**Searching films with (11-20) faces for a target ionisation energy**

Target: an ionisation energy of 7.82 eV, within 0.10 eV, from a pool of 15 films with (11-20) faces. Each run covers one candidate, using PBEsol in Quantum ESPRESSO.

The table below lists the band gap for each candidate, as known from earlier calculations.

\begin{tabular}{lrrr}
\hline
candidate & crystal structure & film & band gap (eV) \\
\hline
MgPbSeC(11-20) & R3m & 3.9 Å & 0.587 \\
NaBeAs(11-20) & P6\_3/mmc & 5.7 Å & 1.253 \\
Sc5Al3Ga2N10(11-20) & – & 8 Å, Ga at the surface & 0.532 \\
Ca2SbBr(11-20) & P-6m2 & 7.9 Å & 1.131 \\
Al5As4P(11-20) & R3m & 8.0 Å & 1.080 \\
ZnSnTeC(11-20) & R3m & 3.8 Å & 0.709 \\
MgZnCd2S4(11-20) & P3m1 & 4.0 Å & 2.772 \\
In3As2P(11-20) & P3m1 & 6.4 Å & 0.423 \\
AlGa3As3P(11-20) & R3m & 9.9 Å & 0.707 \\
KYF4(11-20) & R-3m & 4.0 Å & 6.665 \\
SrCd2Sb2(11-20) & P-3m1 & 9.4 Å & 0.665 \\
AlGaPN(11-20) & P3m1 & 5.3 Å & 1.015 \\
Al3Ga2AsP4(11-20) & R3m & 7.8 Å & 1.151 \\
Li2NbSbO6(11-20) & R-3 & 10.3 Å & 2.260 \\
SrCa4S5(11-20) & R-3m & 6.1 Å & 1.450 \\
\hline
\end{tabular}

Among films with (11-20) faces, a larger band gap has mostly gone with a higher ionisation energy in earlier results, and the search uses this as a guide.

1. First up is MgPbSeC(11-20): 5.16 eV.
2. The value lies below the target. Next is MgZnCd2S4(11-20), whose band gap of 2.772 eV is larger, and it gives 6.34 eV.
3. With the result too low, we turn to KYF4(11-20), which has a larger band gap (6.665 eV). Result: 7.86 eV.

That matches the target of 7.82 eV, and the search among crystals stops here.